For Sc2PBr (P4/mmm), we want the pressure that gives a volume per atom of 18.008 Å³ within 0.100 Å³. Calculations with rSCAN in VASP settle this. Only the settings 0, 4, 8 and 12 GPa are available for runs.

Our first run is at 0 GPa. It yields 18.718 Å³. So far the result is too high, and pressure lowers the volume per atom. That points to 8 GPa as the next setting. It gives 17.297 Å³. A straight line through the last two runs reaches the target at about 4.0 GPa. The nearest available setting is 4 GPa, which gives 17.943 Å³. That is within the tolerance, which ends the search after three runs.

For reference, here are all the runs in the order they were carried out.

| pressure (GPa) | volume per atom (Å³) |
|---|---|
| 0 | 18.718 |
| 8 | 17.297 |
| 4 | 17.943 |